## A target density of states near the Fermi level among crystals that contain zirconium

We have 14 crystals that contain zirconium and want the one whose density of states near the Fermi level is 1.04 states/eV per atom, give or take 0.04 states/eV per atom. Using RPBE in SIESTA, we compute the density of states near the Fermi level candidate by candidate. The structures used here had already been relaxed with PBE.

For each candidate we already know the mean atomic mass, shown in the table below.

```
candidate     structure  mean atomic mass (u)
ZrFe2       cubic Laves                 67.64
Cs2ZrAsP           Immm                 92.59
ZrCrRu2          P4/mmm                 86.34
Zr2Nb3C2N3         I4mm                 52.72
ZrZn2       cubic Laves                 73.99
Zr3Hf2C5           R-3m                 69.07
ZrMn2       cubic Laves                 67.03
ZrTi2C3           P-3m1                 37.17
ZrCo2       cubic Laves                 69.70
ZrMoN2           P4/mmm                 53.80
ZrTi3NbN5          I4mm                 39.78
Zr2CN              C2/m                 52.12
ZrTi3CrN5          I4mm                 35.69
ZrTiSi2          Pmn2_1                 48.82
```

Earlier results for crystals that contain zirconium show that those with a higher mean atomic mass mostly have a higher density of states near the Fermi level. We use this to guide the choice. First up is Cs2ZrAsP, with a density of states near the Fermi level of 1.15 states/eV per atom. Too high, so we move to a lower mean atomic mass and try ZrCrRu2 (86.34 u), which gives 1.05 states/eV per atom. Close enough to 1.04 states/eV per atom. This crystal is the one we were after.